A search over crystals of space group P-4m2 that contain phosphorus for a chosen value of formation energy

The question is which of 14 crystals of space group P-4m2 that contain phosphorus reaches a formation energy of −0.5201 eV/atom, within 0.0200 eV/atom. We answer it by calculating one candidate after the other with PBE in GPAW.

Below is the volume per atom of each candidate, taken from earlier calculations.

```
candidate  volume per atom (Å³)
Al2SbP                    25.14
GaAlP2                    21.12
In4AsP3                   27.08
In4SbAsP2                 29.35
Ga4AsP3                   21.93
B2PN                       8.77
Al4AsP3                   21.56
Nb4Pd3P8                  15.43
Ga2SbP                    25.35
Nb4Pt3P8                  15.62
In2SbP                    30.94
GaInP2                    23.71
Nb4Ni3P8                  14.10
Al2AsP                    22.21
```

For crystals of space group P-4m2 that contain phosphorus, earlier results suggest that volume per atom and formation energy mostly rise together. A candidate with a larger volume per atom is therefore likely to have a higher formation energy, and we choose accordingly.

The first candidate is In4AsP3, and its formation energy comes out as −0.2509 eV/atom. The value lies above the target. Moving to a smaller volume per atom, we calculate Nb4Pt3P8, whose volume per atom is 15.62 Å³, and get −0.4803 eV/atom. A straight line through the last two results puts the target at a volume per atom of about 13.63 Å³. Among the crystals left, Nb4Ni3P8 comes nearest, with 14.10 Å³, and it gives −0.6538 eV/atom. A linear estimate from the last two results points to a volume per atom of about 15.27 Å³. Of those left, Nb4Pd3P8 is nearest at 15.43 Å³. It gives −0.5312 eV/atom. The search is finished, since this crystal comes close enough to −0.5201 eV/atom. It took four runs.